Finding the strain along [100] under uniaxial stress that gives CsKGe2Br6 (Pm) a target volume per atom

We search for the strain along [100] under uniaxial stress that sets the volume per atom of CsKGe2Br6 (Pm) to 36.50 Å³ within 0.02 Å³. Each run uses r2SCAN in VASP 6.6.1. Calculations are available only at -3, -2, -1 and 0 %.

At -3 %, the first calculation yields 36.16 Å³. The current result is too low. It is known that stretching a crystal usually gives it more volume. This points to -1 %, which yields 36.39 Å³. We draw a straight line through the last two results. It reaches the target at about 0.0 %. At 0 %, the nearest option, we obtain 36.51 Å³. It matches 36.50 Å³ within the tolerance. The search ends after three runs.